### Adjusting the strain normal to the plane of Cu2HgSnSe4 (I-42m) by biaxial strain in the (001) plane

For Cu2HgSnSe4 (I-42m), the task is to locate the biaxial strain in the (001) plane that gives a strain normal to the plane of -2.741 %, with a tolerance of 0.300 %. The runs are done with PBEsol in GPAW 26.7.0. The calculations can only be run at the following settings: -2, -1, +1 and +2 %.

The first run, at +1 %, gives -1.401 %. Our current result is too high. We know from physics that a crystal that is stretched in a plane usually gets thinner across it. This points to +2 % as the next setting, and the calculation gives -2.834 %. With this value inside the tolerance, the search is complete after two runs. If we interpolate between the runs, the value -2.741 % itself is reached at roughly +1.94 %.